The question is at which biaxial strain in the (001) plane the volume per atom of LiZnP (half-Heusler) comes to 15.68 Å³ to within 0.04 Å³. It is answered by calculations with PBEsol in VASP. Only the settings -2, -1, 0, +1 and +2 % are available for the calculations.

At -1 % the first result is 15.02 Å³. At this stage the result is too low, and stretching a crystal usually gives it more volume. Setting +1 % is therefore run next. It gives 15.46 Å³.

The last two runs, joined by a straight line, place the target at about +2.0 %. At +2 %, the nearest setting available, the result is 15.69 Å³. This is within the tolerance, and the search ends.

Each of the runs described is set out in the table that follows, in the order performed.

\begin{tabular}{lr}
\hline
strain (\%) & volume per atom (Å³) \\
\hline
-1 & 15.02 \\
1 & 15.46 \\
2 & 15.69 \\
\hline
\end{tabular}